**Screening of crystals of four elements for a given formation energy**

From a set of 11 crystals of four elements, a crystal with a formation energy of −2.0237 eV/atom, within 0.1000 eV/atom, is to be found. For this, PBEsol calculations in the unnamed code are carried out on one candidate after another. The table below lists the mean nearest-neighbour distance of each candidate, as obtained in earlier calculations.

```
candidate	structure	mean nearest-neighbour distance (Å)
MgAg2SnS4	I-42m	2.4488
Si2SnCS8	P3m1	2.0025
NiIr2RuSi8	Pmmm	2.3830
TaNbW2O8	Pm	1.9825
BaAl2B2O7	R32	1.5633
ZrHfCO	P3m1	2.2672
CoNi2W2Si4	P3m1	2.3314
TiV2MoO8	P-1	1.9350
Hf2SiSnO8	Immm	1.9071
Y3Mg3AgAu2	Amm2	2.8566
Al6AsPN4	P3m1	1.9933
```

The choice of the next candidate is guided by earlier results for crystals of four elements, in which a larger mean nearest-neighbour distance is mostly accompanied by a higher formation energy.

1. For TaNbW2O8, the first candidate, the result is −2.2686 eV/atom.
2. The result lies below the target. Moving to a larger mean nearest-neighbour distance, the next candidate is Si2SnCS8 (2.0025 Å), which gives 0.2088 eV/atom.
3. The result lies above the target. Moving to a smaller mean nearest-neighbour distance, the next candidate is Al6AsPN4 (1.9933 Å), which gives −0.8333 eV/atom.

The search is concluded without a match. On the basis of the results so far and the rule guiding the search, the desired crystal should have a mean nearest-neighbour distance between 1.9825 Å and 1.9933 Å, yet none of the untried candidates falls within that interval. The closest result was that of TaNbW2O8, at −2.2686 eV/atom.